**Which pressure gives GaAs (zinc blende) the elastic constant C12 we want**

The question here is at which pressure the elastic constant C12 of GaAs (zinc blende) reaches 83.13 GPa, within 2.00 GPa. We answer it with PBEsol calculations in VASP 6.6.1. Only a fixed set of settings is available for runs, namely 0, 2, 4 and 8 GPa.

At 0 GPa, the first calculation gives 49.69 GPa.

With the first run at one end of the range and its value too low, the remaining choices all lie on one side. Running 4 GPa gives 66.68 GPa.

The last two runs, joined by a straight line, point to about 7.9 GPa. So we take 8 GPa, the closest available setting, which gives 84.45 GPa.

This is close enough to the target of 83.13 GPa, which ends the search after three runs.